Finding the biaxial strain in the (100) plane that gives Ni2Ge (Pnma) the wanted in-plane stress

Here the target is an in-plane stress of −2.128 GPa for Ni2Ge (Pnma), within 0.200 GPa, and the quantity we vary is the biaxial strain in the (100) plane. Calculations are done with PBE in VASP. Keep in mind that calculations are available only at -1, -0.5, +0.5 and +1 %, so the answer has to be one of these settings.

At +0.5 %, the first calculation yields 1.098 GPa. So far the result is too high. Recall that more stretching needs more tensile stress. Following that, we try −0.5 % next and obtain −0.998 GPa. Drawing a straight line through the last two results, we expect the target at about −1.04 %. The nearest setting we can use is −1 %, and it gives −2.024 GPa. That is within the tolerance, which ends the search after three runs.